Which of 15 crystals that contain titanium has a formation energy of -0.833 eV/atom, within 0.100 eV/atom? The formation energy is calculated for one candidate at a time with MACE-MPA-0 in MACE. The following table gives the mean nearest-neighbour distance of the candidates. The values come from earlier calculations.

```
candidate      structure  mean nearest-neighbour distance (Å)
TiTaRuW            F-43m                                2.741
Ca2TiRuO6         P4/mmm                                2.098
ZrTiSn2O6           P4mm                                2.014
TiRuSi2           Pmn2_1                                2.466
Ti2AuPd             Pmm2                                2.793
TiIrRuGe            P4mm                                2.620
Ti5NbN6            P-3m1                                2.122
TiIr                Pmma                                2.631
LiTiCo6C2         P4/mmm                                2.012
TiWMoSi6            Fmm2                                2.600
TiTaZnSi            Fmmm                                2.745
TiCrAgS4            Imma                                2.445
ZrTiPb2O6           Pmm2                                2.046
Ti2MoN3             Immm                                2.105
Sr4HfTiNb2O12     I4/mmm                                2.179
```

The choice is guided by a trend seen in earlier results for crystals that contain titanium. In these, the formation energy is mostly higher where the mean nearest-neighbour distance is larger.

1. We begin with ZrTiSn2O6, which gives -2.493 eV/atom.
2. The value lies below the target. A larger mean nearest-neighbour distance is called for, and TiRuSi2, at 2.466 Å, gives -0.599 eV/atom.
3. The last two results define a straight line. It reaches the target at a mean nearest-neighbour distance of roughly 2.410 Å, so TiCrAgS4, at 2.445 Å, is next. Its value is -0.829 eV/atom.

The tolerance is satisfied. The search ends with this crystal.